Among 15 crystals of space group Cm that contain tellurium, one with a density of 7.34 g/cm³ is sought. The tolerance is 0.09 g/cm³. Calculations use r2SCAN+rVV10 in VASP 6.6.1 and cover one candidate per run.

The mean atomic mass is available for all candidates. The table shows it.

\begin{tabular}{lr}
\hline
candidate & mean atomic mass (u) \\
\hline
Cd4Te3S & 108 \\
Sn8TeSe7 & 102 \\
ScGeSbTe4 & 107 \\
Sn3Bi6Te11Se & 147 \\
Bi4AsTe2Se2Br & 140 \\
Mg2Ge2Te3Se3 & 81 \\
W3Te5Se & 141 \\
Sn8TeO7 & 74 \\
As4Te3S3 & 78 \\
Mg4Te3S & 64 \\
NbMoTe4 & 117 \\
ScGe2BiTe4Se & 110 \\
Sn8TeS7 & 81 \\
GeSnTe2 & 112 \\
Sc2Ge2Te4Se & 92 \\
\hline
\end{tabular}

Earlier results cover crystals of space group Cm that contain tellurium. Within this group, the density is mostly higher when the mean atomic mass is higher. This trend guides the next choice.

The search starts with Mg4Te3S. The calculated density is 3.51 g/cm³. The last result is too low. A crystal with a higher mean atomic mass is next. This is Bi4AsTe2Se2Br, with a mean atomic mass of 140 u. It gives 7.32 g/cm³. This crystal matches the target of 7.34 g/cm³. The search is complete after two runs.